Finding the strain along [001] under uniaxial stress at which AlInAsP (Pmm2) reaches a target maximum zone-centre phonon frequency without LO shift

The maximum zone-centre phonon frequency without LO shift of AlInAsP (Pmm2) depends on the strain along [001] under uniaxial stress. Runs with PBEsol in VASP are used to find where it comes to 401.78 cm⁻¹, within 0.50 cm⁻¹. Runs can only be done at -1.5, 0, +1.5 and +3 %. Nothing in between is available.

The first run, at +3 %, gives 392.22 cm⁻¹. Run 1 was at an end of the available range. The value was too low. The search continues on the one remaining side. Setting +1.5 % gives 395.67 cm⁻¹. The linear estimate from the last two runs puts the target near -1.2 %. We run at -1.5 %, the closest setting, and obtain 401.77 cm⁻¹. This lies within the tolerance, and the search ends.